### Screening crystals of space group P6/mmm that contain zirconium for a target volume per atom

Which of these 10 crystals of space group P6/mmm that contain zirconium has a volume per atom of 22.52 Å³, within 0.50 Å³? The volume per atom is calculated with PBEsol in VASP, one candidate at a time.

We already have the mean atomic mass for all candidates, as shown here:

```json
[
  {"candidate": "ZrCo6Ge6", "mean atomic mass (u)": 67.74},
  {"candidate": "Y3ZrB8", "mean atomic mass (u)": 37.04},
  {"candidate": "ZrBe5", "mean atomic mass (u)": 22.71},
  {"candidate": "ZrC2", "mean atomic mass (u)": 38.42},
  {"candidate": "YZr3B8", "mean atomic mass (u)": 37.42},
  {"candidate": "ZrCo3B2", "mean atomic mass (u)": 48.27},
  {"candidate": "ZrP2", "mean atomic mass (u)": 51.06},
  {"candidate": "Zr5Hf", "mean atomic mass (u)": 105.77},
  {"candidate": "Zr", "mean atomic mass (u)": 91.22},
  {"candidate": "ZrCo6Si6", "mean atomic mass (u)": 47.18}
]
```

The choice is guided by earlier results for crystals of space group P6/mmm that contain zirconium, where the volume per atom is mostly larger when the mean atomic mass is higher. The search begins with ZrP2, at 15.92 Å³. That is too low, so next comes a crystal with a higher mean atomic mass: Zr, at 91.22 u. It gives 22.23 Å³. This crystal is the one we were after, and the search ends.